### A worked search through films that contain aluminium for a given surface energy

Here it is shown how one of 13 films that contain aluminium can be found with a surface energy within 0.1 J/m² of 1.6 J/m². Each calculation is made with MACE-MPA-0+D3(BJ) in MACE and covers a single candidate.

Earlier calculations have provided the mean nearest-neighbour distance of all candidates. They are collected in the following table.

```
candidate           crystal structure    film  mean nearest-neighbour distance (Å)
Al2SbP(11-20)                    P3m1  10.2 Å                               2.4127
ScAl3Ga2N6(010)                  C2/m   4.5 Å                               1.9901
AlInCu2O4(010)                   C2/m   6.1 Å                               1.8755
Al2Ga2InSb5(11-20)                R3m   4.5 Å                               2.6563
Al2GaIn2As5(010)                   Cm   4.1 Å                               2.4750
NbAlO4(010)                      Pnc2   6.9 Å                               1.8403
Al2Ga3As5(11-20)                  R3m   6.1 Å                               2.4329
ScAlN2(11-20)                    R-3m   9.2 Å                               1.9981
AlInP2(11-20)                     R3m   8.0 Å                               2.3859
Al2In2PN3(010)                     Cm   5.3 Å                               1.9729
GaAlAs2(010)                       Cm  11.9 Å                               2.4403
Al4GaP5(100)                     Imm2   5.8 Å                               2.3111
GaAlSb2(11-20)                    R3m   4.4 Å                               2.6360
```

Among films that contain aluminium, a larger mean nearest-neighbour distance has mostly been found together with a lower surface energy in earlier results. The search is guided by this rule. First, Al2SbP(11-20) is calculated, and a value of 0.7 J/m² is found. The value is too low. The next candidate is therefore ScAlN2(11-20), whose mean nearest-neighbour distance of 1.9981 Å is smaller, and 3.1 J/m² is found for it. The next candidate is chosen with a straight line through the last two results, which meets the target at a mean nearest-neighbour distance of about 2.2572 Å. This is closest to Al4GaP5(100) (2.3111 Å), which gives 1.1 J/m². Here a search is seen to end without a result. The guiding rule and the values obtained so far suggest that the wanted mean nearest-neighbour distance lies between 1.9981 Å and 2.3111 Å. However, no remaining candidate has a mean nearest-neighbour distance in this window, so no further run is made. The closest value, 1.1 J/m², belongs to Al4GaP5(100).